Calculations with PBE in CP2K 2026.2 serve to locate the biaxial strain in the (0001) plane at which AlB2 (P6/mmm) reaches a volume per atom of 8.114 Å³, within 0.030 Å³. The available settings were limited to -4.5, -3, -1.5 and 0 %.

The search begins at 0 %, with a result of 8.553 Å³. So far the result is too high, and because stretching a crystal usually gives it more volume, the search moves to -1.5 %. There the calculation gives 8.307 Å³. Drawing a straight line through the last two results puts the target at about -2.7 %. Of the available settings, -3 % is nearest, and it gives 8.100 Å³. With this value inside the tolerance, the search stops after three runs.